Calculations with r2SCAN in VASP determine the pressure that brings the lattice parameter b of Si2GeO6 (C222) to 8.79 Å within 0.03 Å. Only the settings 0, 3, 6, 9 and 12 GPa are available for runs.

Run 1 at 0 GPa: 9.05 Å. Current value: too high. Because pressure usually shortens the lattice parameters, the search moves to 3 GPa and obtains 8.94 Å.

By a straight line through the last two runs, the target lies at about 7.1 GPa. Run at 6 GPa, the nearest available: 8.81 Å. That matches 8.79 Å within tolerance, and the search stops here, after three runs.

Each run above, listed in sequence:

```
pressure (GPa),b (Å)
0,9.05
3,8.94
6,8.81
```